### Determination of the pressure at which AlAgS2 (I-42d) attains a prescribed volume per atom

For AlAgS2 (I-42d), the pressure is sought at which the volume per atom equals 20.149 Å³ within a tolerance of 0.050 Å³. The calculations are done with MACE-MPA-0+D3(BJ) in MACE 0.3.16. Calculations can be carried out only at the following settings: 0, 1, 2 and 3 GPa.

A first run is made at 0 GPa. It gives 20.862 Å³. It is known that pressure lowers the volume per atom. As the value so far is too high, the next setting lies on the side this indicates, and the run at 2 GPa gives 20.268 Å³.

The direction was correct but the step was insufficient. At 3 GPa, further along, the result is 20.004 Å³. No available setting meets the target of 20.149 Å³. The neighbouring settings 2 GPa and 3 GPa bracket it, yet both results fall outside the tolerance. The nearest is 2 GPa, at 20.268 Å³, and linear interpolation between the two places the target at about 2.5 GPa.